Which crystal should we pick? The candidates are 10 point defects in crystals that contain tungsten. The goal is a change in volume per atom of 2.4 %, within 0.2 %. We compute the change in volume per atom of each candidate separately, with PBE+D3(BJ) in GPAW. From earlier calculations, we have the following values of distance to the site's neighbours.

| candidate | crystal structure | defect | mean distance to neighbours (Å) |
|---|---|---|---|
| NbWSeS3 | P3m1 | 16.7% As | 2.58 |
| W3MoSe3S5 | Cm | 20% P | 2.43 |
| HfWTe2S2 | P-6m2 | Bi-doped, cell of 24 atoms | 3.30 |
| WMoO4 | P-6m2 | 25% Cl | 2.52 |
| WSe2 | P6_3/mmc | P-doped, cell of 24 atoms | 2.41 |
| WMoSeS3 | P3m1 | Ta-doped, cell of 36 atoms | 2.49 |
| W4Te3S5 | P3m1 | Nb-doped, cell of 36 atoms | 2.46 |
| TaW2MoS8 | Pmm2 | Sb-doped, cell of 24 atoms | 2.58 |
| NbWSe4 | P-6m2 | Ga-doped, cell of 24 atoms | 2.61 |
| WMoTeSe3 | P3m1 | V-doped, cell of 24 atoms | 2.50 |

Among point defects in crystals that contain tungsten, a larger distance to the site's neighbours mostly goes with a larger change in volume per atom. This guides our choice.

Candidate one is Nb-doped W4Te3S5, with a result of −0.2 %. With the result below the target, the search moved to Ga-doped NbWSe4, whose distance to the site's neighbours is larger at 2.61 Å, and obtained 2.3 %. We have found the crystal we were looking for. The search is over.